### Determination of the pressure at which Li2TaNbO6 (R3) attains a specified volume per atom

The pressure at which the volume per atom of Li2TaNbO6 (R3) reaches 10.11 Å³, within 0.06 Å³, is sought. It is determined by calculations with PBEsol in Quantum ESPRESSO. Runs are limited to the following settings: 0, 3, 6, 9 and 12 GPa.

The initial run is carried out at 0 GPa and gives 11.06 Å³. So far the value is too high. It is known that pressure lowers the volume per atom, and the search is therefore moved to 6 GPa, where 10.39 Å³ results. On a straight line through the last two results the target lies near 8.5 GPa. This is approximated by 9 GPa, which gives 10.13 Å³. The target of 10.11 Å³ is thus reached within the tolerance, and the search ends here.